**Hf2CN4 (P-3m1): setting the band gap by adjusting the biaxial strain in the (0001) plane**

To find the biaxial strain in the (0001) plane at which Hf2CN4 (P-3m1) has a band gap of 2.386 eV (within 0.006 eV), I did a series of PBEsol runs with VASP. The set-up only allows runs at 0, +1, +2 and +3 %, so I can't check any intermediate values.

At 0 %, the starting point, the result was 2.462 eV. The first run used a setting at one end of the range, and its result was too high. That leaves only the settings on one side, so I tried +2 % next, which gave 2.399 eV. The last step helped but fell short, so the next run went further, to +3 %. The result was 2.369 eV. None of the available settings gets within the tolerance. The target of 2.386 eV sits between the results for +2 % and +3 %, adjacent settings, and the better of them is +2 % with 2.399 eV. A linear interpolation suggests the target would be reached at about +2.4 %.